Here the share of In replaced by Ga is varied until the calculated lattice parameter a of InAs (wurtzite) lies within 0.01 Å of 4.25 Å. All runs use PET-OMAD-S+D3(BJ) in UPET. Runs are possible only at the following settings: 0, 25, 50, 75 and 100 %.

A first calculation at 50 % yields 4.10 Å.

The value lies below the target. Since one run alone does not reveal the direction, a second run is made at 25 %, which gives 4.17 Å.

The value approached the target but did not reach it, so the next run is made further along, at 0 %, giving 4.25 Å.

This result lies within the tolerance around the target of 4.25 Å, so the search stops here after three runs.